For OsO2 (rutile), the pressure is varied until the volume per atom reaches 10.07 Å³ within 0.02 Å³. Each run is a PBEsol calculation in the unnamed code. The data set covers 0, 5, 10 and 15 GPa and no intermediate settings.

The first run, at 0 GPa, gives 10.52 Å³. So far the result is too high, and pressure lowers the volume per atom. This points to 10 GPa as the next setting. It gives 10.20 Å³. A straight line through the last two runs reaches the target at about 14.1 GPa. The nearest available setting is 15 GPa, which gives 10.06 Å³. Since this lies within the tolerance of the target, no further runs are needed.

All runs from the description above are collected here in the order of execution.

| pressure (GPa) | volume per atom (Å³) |
|---|---|
| 0 | 10.52 |
| 10 | 10.20 |
| 15 | 10.06 |